# Search for the share of N replaced by C that gives Ta4Nb2N3 (Cm) a target formation energy

The search concerns Ta4Nb2N3 (Cm): which share of N replaced by C gives a formation energy of -0.9100 eV/atom, within 0.0200 eV/atom? It is carried out with MACE-MPA-0 in MACE. Runs are restricted to the settings 0, 33.3, 66.7 and 100 %.

The search begins at 66.7 %, which gives -0.6574 eV/atom. This is too high. With one run, the direction is not yet known, so a second run is made at 33.3 %, giving -0.7733 eV/atom. The step went the right way and fell short, so 0 % is tried next. It gives -0.8975 eV/atom. This is close enough to the target. The search was completed in three runs.